## Finding the right biaxial strain in the (010) plane for a chosen volume per atom in Mg2ZnO3 (C2/m)

The question here is which biaxial strain in the (010) plane brings the volume per atom of Mg2ZnO3 (C2/m) to 9.346 Å³, within 0.020 Å³. We answer it with PET-OMAD-S calculations in UPET 0.3.1. Only -3, -2, -1 and 0 % are available as settings for the runs.

To begin with, a run at 0 % gives 9.489 Å³.

With the current value too high, we can use a simple physical fact. Stretching a crystal usually gives it more volume. Following this, the search moves to -1 % and obtains 9.355 Å³.

With this result inside the tolerance, the search is complete after two runs.